### Screening crystals of space group P4/mmm that contain carbon for a target density of states at the Fermi level

I search 12 crystals of space group P4/mmm that contain carbon for a density of states at the Fermi level of 0.169 states/eV per atom, within 0.040 states/eV per atom. Each candidate gets its own PBEsol calculation in the unnamed code.

Here is the mean nearest-neighbour distance for each candidate, as known from earlier calculations.

| candidate | mean nearest-neighbour distance (Å) |
|---|---|
| Fe4Co4CN | 1.9871 |
| ZrWC2 | 2.2245 |
| Co4Ni4CN | 1.9862 |
| ZrVC2 | 2.1885 |
| Ti2CN | 2.1229 |
| Zr2CN | 2.3054 |
| ZrHfC2 | 2.3185 |
| Mn4Co4CO | 2.0038 |
| ZrTaC2 | 2.2617 |
| Mn4Co4CS | 2.0513 |
| MgCoNi2C | 2.0233 |
| Mn4Co4CN | 1.9981 |

Among crystals of space group P4/mmm that contain carbon, a larger mean nearest-neighbour distance mostly goes with a lower density of states at the Fermi level, according to earlier results. That guides which candidate I try.

My first calculation is for Fe4Co4CN and gives 1.115 states/eV per atom.

Too high, so I move to a larger mean nearest-neighbour distance. ZrTaC2 has 2.2617 Å and comes out at 0.284 states/eV per atom.

The linear estimate from the last two results points to a mean nearest-neighbour distance of about 2.2997 Å. Zr2CN is nearest among those left, with 2.3054 Å, and comes out at 0.246 states/eV per atom.

That is too high, so I take a crystal with a larger mean nearest-neighbour distance next: ZrHfC2, whose mean nearest-neighbour distance is 2.3185 Å. It gives 0.141 states/eV per atom.

This lies within the tolerance, so the search ends with this crystal after four runs.